### Identification of a crystal of prescribed density among crystals of space group P-6

A density of 11.275 g/cm³, within 0.200 g/cm³, was sought among 9 crystals of space group P-6 by calculating one candidate at a time with MACE-MPA-0 in MACE 0.3.16.

The candidates are listed below together with their known mean atomic mass.

```
candidate    mean atomic mass (u)
Ca3Cu3SbAsP                 59.84
Zr5TiO6                     50.00
Pd6SiGeSn                   95.33
Pt6SiGeSn                  154.43
NbMo2N3                     54.47
Ta2RuN3                     84.17
Ni6AsP2                     54.34
TaRuC2                      76.51
Ni6SiGeSn                   63.51
```

Earlier results for crystals of space group P-6 show that those with a higher mean atomic mass mostly have a higher density. This relation was used to guide the choice of candidates.

A value of 8.157 g/cm³ was obtained for the first candidate, NbMo2N3. This result is too low, so a candidate with a higher mean atomic mass was taken next: Ta2RuN3, with a mean atomic mass of 84.17 u. It gave 12.756 g/cm³. A straight line through the last two results indicates a mean atomic mass near 74.61 u. Among those left, TaRuC2 (76.51 u) is nearest and gave 11.262 g/cm³. This crystal was therefore identified as the one sought, after three runs.